### Screening crystals that contain indium for a given formation energy

Which of 11 crystals that contain indium has a formation energy of −0.390 eV/atom, within 0.020 eV/atom? To answer this, the formation energy is computed with r2SCAN, using GPAW, for one candidate at a time.

The table lists each candidate together with its mean atomic mass, which is already known.

| candidate | structure | mean atomic mass (u) |
|---|---|---|
| InCuAu2Sn4 | P2/m | 130.89 |
| AlIn3As2P2 | P1 | 72.90 |
| CaAlIn | Imma | 60.63 |
| In3Te2S | P-3m1 | 105.29 |
| InGeSnSb3Te8 | Pm | 120.87 |
| In6Au2Sn | P-3m1 | 133.51 |
| LiInSe2 | P3m1 | 69.93 |
| GaIn3Te2Se2 | F222 | 103.42 |
| AlGaIn2As4 | Cm | 78.25 |
| ScInBiN3 | I4mm | 68.46 |
| AlIn2AsP2 | P3m1 | 65.58 |

Among crystals that contain indium, a higher mean atomic mass has mostly gone with a higher formation energy in earlier results, and the search makes use of this.

For the first candidate, LiInSe2, the calculated formation energy is −0.966 eV/atom. This is too low, so the next candidate should have a higher mean atomic mass: In6Au2Sn, with 133.51 u. It gives −0.200 eV/atom. Drawing a straight line through the two most recent results points to a mean atomic mass near 117.74 u. Among the crystals left, InGeSnSb3Te8, at 120.87 u, is nearest, and its result is −0.063 eV/atom. With InGeSnSb3Te8, the result moves away from the target rather than toward it. The mean atomic mass is evidently not all that counts, and further candidates are needed. Because the last result is too high, the search moves to a crystal with a lower mean atomic mass, namely AlGaIn2As4 (78.25 u). The result is −0.461 eV/atom. The result lies below the target, so the search turns to GaIn3Te2Se2, whose mean atomic mass of 103.42 u is higher. Its calculated value is −0.395 eV/atom. Since this result is within the tolerance of the target value, the search among the candidates is complete.